Search over pressure for a given minimum direct gap of AlGa3O6 (Cm)

The aim of this series of runs is to find the pressure at which the minimum direct gap of AlGa3O6 (Cm) reaches 2.54 eV, within 0.02 eV. Each run is a PBE calculation in SIESTA 5.4.2. Runs can be carried out at 0, 2.5, 5, 7.5 and 10 GPa and at no other settings.

At 0 GPa, the starting point, the calculation yields 2.31 eV.
The search began at one end of the settings, where the result turned out too low. Only one direction was left open after that, and the following run, at 2.5 GPa, gave 2.43 eV.
Drawing a straight line through the two most recent results puts the target at about 4.8 GPa. The closest setting that can be used is 5 GPa, which gives 2.54 eV.
This is within the tolerance of the target, so the search ended here after three runs.